We search 14 crystals that contain hafnium for one with an effective electron mass of 0.290 mₑ, within 0.030 mₑ, and calculate the effective electron mass with PBE in VASP for one candidate at a time. For each candidate, the band gap is already known from earlier calculations:

```
candidate,structure,band gap (eV)
ZrHfSi8C10,Cm,0.773
HfSiGe2O8,P3,3.568
HfPbO3,I4/m,2.459
CaHfAl2O6,Imm2,4.179
HfSi2GeO8,Pmmm,1.615
Ba2Hf4SnPbO12,Pmm2,3.297
Sc2HfPbO6,P4/mmm,0.812
Mg2HfTiO6,P4/mmm,0.642
HfZn2PbO6,R3,1.408
Li2HfO3,C2/c,4.436
HfCdO3,C2/m,2.410
BaSrHfTiO6,Pmmm,2.300
HfSiGeSe6,P2,0.693
Sr3Hf2O7,I4/mmm,3.669
```

For crystals that contain hafnium, earlier results show that the effective electron mass mostly rises with the band gap, with a larger band gap giving a larger effective electron mass. This steers the search.

First we calculate Sc2HfPbO6 and obtain 0.403 mₑ. We are above the target and move to a smaller band gap: Mg2HfTiO6, at 0.642 eV, yields 0.277 mₑ. With this result the crystal matches 0.290 mₑ, and the search stops after two runs.